We calculate the minimum optical phonon frequency of 12 crystals that contain aluminium one by one with PBEsol in VASP until one reaches 37 cm⁻¹ within 3 cm⁻¹.

Earlier calculations give the bulk modulus for each candidate, as the table lists.

```
candidate   structure  bulk modulus (GPa)
Al2SbAs         P-4m2                  62
Al5GaN6            Pm                 200
Al4CuPt        P4/mmm                 118
Al4Sb3P           R3m                  59
GaAl3As4          R3m                  72
AlIn3Sb4        P-43m                  44
Al2RhMo        P4/mmm                 194
Al3Pt2          P-3m1                 167
MgAl2AgAu2      P-3m1                 108
Al2InAs3         P3m1                  66
Al2InSb3         Imm2                  50
Ti2TaAl3         Pmmm                 136
```

The search relies on earlier results for crystals that contain aluminium, in which a higher bulk modulus mostly comes with a higher minimum optical phonon frequency. We start with Al3Pt2, which gives 111 cm⁻¹. To bring the value down, we take Al2InSb3, a crystal with a lower bulk modulus of 50 GPa. The result is 48 cm⁻¹. Too high. We therefore turn to AlIn3Sb4, whose bulk modulus is lower at 44 GPa, and obtain 37 cm⁻¹. This is the crystal in question, and the search ends after three runs.